Among 14 crystals of space group Immm, we seek one whose density equals 8.347 g/cm³ within 0.200 g/cm³, evaluating the candidates one after another with PBEsol in the unnamed plane-wave code. Each candidate's mean atomic mass, already known, appears in the table below.

```
candidate  mean atomic mass (u)
V3CN2                      32.1
Mg2VO3                     24.6
AlSb                       74.4
In3SbTe2                  120.2
CuPb2O3                    87.7
Co2RuSi6                   43.0
Li2Cu2NCl                  31.7
Sc4AlN5                    27.7
ZrHf2O6                    60.5
HfNbSi2                    81.9
Li3Au2F5                   51.0
CoIr2Si6                   68.0
Hf3PbO8                    72.6
BaSrNi6O8                  44.1
```

The choice of candidates was guided by earlier results for crystals of space group Immm, in which a higher mean atomic mass mostly came with a higher density. The search starts with BaSrNi6O8, for which the density is 5.379 g/cm³. The result is below the target, so CuPb2O3, with a higher mean atomic mass of 87.7 u, is calculated next and gives 9.831 g/cm³. The straight line through the last two points reaches the target at a mean atomic mass near 73.2 u, and Hf3PbO8, whose mean atomic mass of 72.6 u is closest among those left, yields 9.349 g/cm³. This is too high, so a crystal with a lower mean atomic mass comes next: ZrHf2O6, whose mean atomic mass is 60.5 u. It gives 9.353 g/cm³. The result for ZrHf2O6 runs against the rule of thumb and away from the target, indicating that the mean atomic mass does not fully determine it. The search proceeds. To bring the result down, we choose a crystal with a lower mean atomic mass, Li3Au2F5 at 51.0 u, which gives 8.211 g/cm³. The search thus ends with this crystal as the one that was sought.